Among 10 crystals of space group Pm-3m that contain germanium, one is sought whose elastic constant C11 equals 244 GPa within 6 GPa. The candidates are calculated one after the other with PET-OMat-S in UPET 0.3.1.

The table below lists the formation energy of each candidate, as obtained in earlier calculations.

| candidate | formation energy (eV/atom) |
|---|---|
| Ca3GeN | −0.762 |
| Sc3GeSn | −0.408 |
| Sc3AlGe | −0.137 |
| Fe3GeC | 0.002 |
| Gd3AlGe | −0.048 |
| Ca3GeP | −0.595 |
| AlFe3Ge | 0.778 |
| Ca3GeAs | −0.516 |
| La3AlGe | −0.106 |
| Ge4SeS3 | −0.192 |

Since earlier results for crystals of space group Pm-3m that contain germanium show that a higher formation energy mostly accompanies a higher elastic constant C11, this relation serves as a guide in choosing among the candidates.

The first candidate is Ca3GeN, whose elastic constant C11 comes out as 101 GPa.

As the value falls short of the target, the next candidate should have a higher formation energy. This is Sc3AlGe, at −0.137 eV/atom, which gives 166 GPa.

The last two results suggest, by a linear estimate, a formation energy of about 0.613 eV/atom. AlFe3Ge is closest among those left, at 0.778 eV/atom. It yields 241 GPa.

This lies within the tolerance, and the crystal is accordingly the one sought.